### Strain along [010] under uniaxial stress needed for a chosen band gap in Mg2PN3 (Cmc2_1)

At which strain along [010] under uniaxial stress does the band gap of Mg2PN3 (Cmc2_1) reach 5.76 eV, within 0.01 eV? Calculations with RS-DDH in VASP are used to find out. Before these calculations, the crystal structures were relaxed with HSE06. The available settings are limited to -2.4, -1.2, 0, +1.2 and +2.4 %.

Run one is at +2.4 % and comes out at 5.59 eV.

Run one used an extreme setting, and its value was too low. That leaves settings on one side only, and 0 % comes next, giving 5.76 eV. This is close enough to 5.76 eV, and the search ends.